### The longitudinal speed of sound of crystals of space group P3m1: a targeted search

The question is which of 10 crystals of space group P3m1 has a longitudinal speed of sound of 6.351 km/s, within 0.200 km/s. We calculate the longitudinal speed of sound for one candidate at a time, with PET-OMat-S in UPET. Each candidate is listed below with its mean atomic mass, which is known in advance.

| candidate | mean atomic mass (u) |
|---|---|
| CuAg2Sn | 99.5 |
| MgSiAs2 | 50.6 |
| HfV2WN4 | 65.0 |
| MgZnCd2S4 | 55.3 |
| Cd6TeSeS4 | 84.1 |
| Al3CoNiRu | 49.9 |
| Al2Cu3Ag | 58.7 |
| ScGa2N3 | 37.7 |
| NaLiTaO2 | 48.6 |
| Pb3TeSeS | 143.4 |

Among crystals of space group P3m1, a higher mean atomic mass mostly goes with a lower longitudinal speed of sound, as earlier results show. We use this to choose which candidate to calculate.

Run 1: CuAg2Sn, which gives 3.152 km/s. The value falls short of the target. A candidate with a lower mean atomic mass is ScGa2N3 (37.7 u), and its result is 6.994 km/s. From a linear estimate through the two most recent results, the target should lie at a mean atomic mass of about 48.0 u. The next candidate is NaLiTaO2, with 48.6 u, and it gives 4.441 km/s. At this point the protocol stops. The rule we followed, together with the results collected so far, places the mean atomic mass of the wanted crystal between 37.7 u and 48.6 u. No candidate that remains untried has a mean atomic mass in that interval. The nearest value we obtained was 6.994 km/s, for ScGa2N3.